The mean nearest-neighbour distance of crystals that contain titanium and a search for a chosen value

Among 11 crystals that contain titanium, I searched for the one whose mean nearest-neighbour distance is 2.58 Å, with a tolerance of 0.03 Å. I calculated the mean nearest-neighbour distance for each candidate in turn using vdW-DF-cx in VASP 6.6.1. The candidates and their known mean atomic mass are given in the following table.

<table>
<tr><th>candidate</th><th>structure</th><th>mean atomic mass (u)</th></tr>
<tr><td>Ti3Sn</td><td>Cu3Au type</td><td>66</td></tr>
<tr><td>TiC</td><td>zinc blende</td><td>30</td></tr>
<tr><td>SrTiO3</td><td>cubic perovskite</td><td>37</td></tr>
<tr><td>Ti2SiGe</td><td>Pmmm</td><td>49</td></tr>
<tr><td>Ti2Pd</td><td>P4/nmm</td><td>67</td></tr>
<tr><td>TiGeO3</td><td>cubic perovskite</td><td>34</td></tr>
<tr><td>CaTiO3</td><td>cubic perovskite</td><td>27</td></tr>
<tr><td>Ti3Cu2Mo</td><td>P-3m1</td><td>61</td></tr>
<tr><td>TiMo</td><td>CsCl type</td><td>72</td></tr>
<tr><td>TiTaSe4</td><td>P-6m2</td><td>91</td></tr>
<tr><td>Hf2TiC3</td><td>P-3m1</td><td>73</td></tr>
</table>

Since earlier results for crystals that contain titanium show that a higher mean atomic mass mostly means a larger mean nearest-neighbour distance, I used the mean atomic mass to decide where to look next.

I began the search with Hf2TiC3 and obtained 2.25 Å. Since the result was below the target, I moved to a higher mean atomic mass and tried TiTaSe4 (91 u), which gave 2.58 Å. This crystal is the one I was looking for, so the search ended there.